We look for the pressure that brings the minimum direct gap of TiSi2O6 (C222) to 4.483 eV, allowing a deviation of 0.010 eV. Each run uses PW91 in Quantum ESPRESSO 7.5. All crystal structures had first been relaxed with PBEsol, and the calculations start from these. We are restricted to runs at 0, 2, 4 and 6 GPa.

At 0 GPa, the first calculation gives 4.304 eV. Next comes 4 GPa, which gives 4.481 eV. It is chosen because the first run, made at the extreme setting, gave a value that was too low, so only settings on the opposite side are left to try. Since this value lies within the tolerance, no further run is needed.